## Tuning the mean nearest-neighbour distance of Ba2ZnHgO4 (P2) through the biaxial strain in the (100) plane

To find the biaxial strain in the (100) plane at which Ba2ZnHgO4 (P2) attains a mean nearest-neighbour distance of 2.19 Å, within 0.01 Å, we performed a series of MACE-MPA-0 calculations with MACE. Since runs are possible only at 0, +1.5, +3 and +4.5 %, the answer is restricted to these values.

The first calculation, at 0 %, gives 2.16 Å. It is known that stretching a crystal usually moves its atoms apart. As the current result was too low, this pointed to +3 % as the next setting, and the run there gave 2.19 Å. This value lies within the tolerance, so the search was complete after two runs.